The aim is to find which of 16 films that contain gallium has a minimum direct gap of 0.54 eV, within 0.09 eV. The minimum direct gap is calculated for one candidate at a time with PBEsol in the unnamed code.

Earlier calculations provide the mean nearest-neighbour distance of each candidate, as listed below.

```
candidate,crystal structure,film,mean nearest-neighbour distance (Å)
GaAlAs2(110),I-42d,10.0 Å,2.4373
Y2GaInN4(11-20),R-3m,8.4 Å,2.1225
GaCdSbSe(11-20),R3m,10.8 Å,2.5322
AlGaIn2As4(010),Cm,8.3 Å,2.4877
Al2GaAsP2(010),Imm2,5.9 Å,2.3665
AlGaBi2(11-20),P3m1,11.2 Å,2.7238
Al2Ga3SbP4(11-20),R3m,3.9 Å,2.3241
NbGaO4(010),P2/c,16.7 Å,1.8994
GaInF6(11-20),R-3,12.9 Å,1.8957
Ga5Sb3As2(100),–,"8 Å, As at the surface",2.5180
AlGa2Sb3(110),C222_1,11.6 Å,2.6692
AlGa3In2N6(10-10),P31m,4.9 Å,1.9105
Zn2GaNO2(100),Cmc2_1,14.4 Å,1.9132
Ga5AsP4(010),Cm,7.8 Å,2.3414
GaBSb2(11-20),R3m,4.0 Å,2.2985
ScGa2InN4(11-20),P3m1,6.7 Å,1.9449
```

For films that contain gallium, earlier results show that a larger mean nearest-neighbour distance mostly goes with a smaller minimum direct gap, and the choice of candidates followed this trend.

1. The first candidate is GaAlAs2(110), and its minimum direct gap comes out as 1.23 eV.
2. Because this is too high, we move to a larger mean nearest-neighbour distance and calculate AlGa2Sb3(110), whose mean nearest-neighbour distance is 2.6692 Å. This gives 0.54 eV.

The result matches the target of 0.54 eV within the tolerance, so this crystal is the one sought.